Defect formation energy among point defects in crystals that contain iron

Using r2SCAN in VASP 6.6.1, the defect formation energy of 11 point defects in crystals that contain iron is calculated one candidate at a time until one lies within 0.20 eV of 2.92 eV. Values of the maximum shift of a host atom for all candidates were available from earlier calculations and are collected below.

| candidate | crystal structure | defect | max. shift of a host atom (Å) |
|---|---|---|---|
| Mg2FeH6 | Fm-3m | H vacancy, cell of 35 atoms | 0.1 |
| VAlFeCo | F-43m | Co-on-Fe antisite, cell of 32 atoms | 0.0 |
| FeS2 | Pnnm | Fe interstitial, cell of 25 atoms | 0.3 |
| NbFeO4 | P2/c | H interstitial, cell of 25 atoms | 0.2 |
| SrHfFe2O6 | R3 | Sr vacancy, cell of 39 atoms | 0.3 |
| Fe2B | I4/mcm | B vacancy, cell of 23 atoms | 0.1 |
| Sr2FeH6 | Fm-3m | Fe vacancy, cell of 35 atoms | 0.4 |
| BaAl9Fe2 | P6/mmm | Fe vacancy, cell of 23 atoms | 0.1 |
| NbFeSb | half-Heusler | Fe vacancy, cell of 23 atoms | 0.1 |
| FeSe2 | Pnnm | Se-on-Fe antisite, cell of 24 atoms | 0.2 |
| CrFeO3 | R-3 | Fe-on-Cr antisite, cell of 40 atoms | 0.0 |

Since earlier results for point defects in crystals that contain iron mostly pair a larger maximum shift of a host atom with a higher defect formation energy, the candidates are chosen accordingly.

1. The first candidate is the Co-on-Fe antisite in VAlFeCo, with a defect formation energy of -0.53 eV.
2. The result falls short of the target. The next candidate therefore has a larger maximum shift of a host atom: the H interstitial in NbFeO4 (0.2 Å), which gives -0.35 eV.
3. This is too low, so a crystal with a larger maximum shift of a host atom is next: the Fe vacancy in Sr2FeH6, with a maximum shift of a host atom of 0.4 Å. It gives 4.57 eV.
4. The value is too high, so we turn to the Fe interstitial in FeS2, whose maximum shift of a host atom is smaller at 0.3 Å. Its result is 3.01 eV.

This crystal satisfies the tolerance and is the one looked for, and the search concludes after four runs.